**Finding the right biaxial strain in the (001) plane for a chosen density in Zn4Cu4AsP3 (P-43m)**

At which biaxial strain in the (001) plane does the density of Zn4Cu4AsP3 (P-43m) reach 6.396 g/cm³, give or take 0.007 g/cm³? Calculations with PET-OMAD-S in UPET 0.3.1 can answer that. Runs are possible at -3, -1.5, 0 and +1.5 %, and at no other settings.

At 0 %, the first calculation comes out at 6.293 g/cm³. Physics gives a clear hint here, since stretching a crystal usually lowers its density. As the value so far is too low, the next step is -3 %, which yields 6.399 g/cm³. This is close enough to the target of 6.396 g/cm³, and the search stops.